The aim here is to find the biaxial strain in the (010) plane for which FeNiPdPt (Pmmm) has an in-plane stress of 1.3 GPa, within 0.3 GPa, using EAM calculations in LAMMPS. Runs are limited to -1.5, -0.75, +0.75 and +1.5 %, and no intermediate settings are available.

The first run, at -1.5 %, gives -2.9 GPa.

So far the value is too low. It is known that more stretching needs more tensile stress. The search therefore moves to +0.75 %, which gives 1.2 GPa.

With this, the target of 1.3 GPa is met within the tolerance, and the search stops here.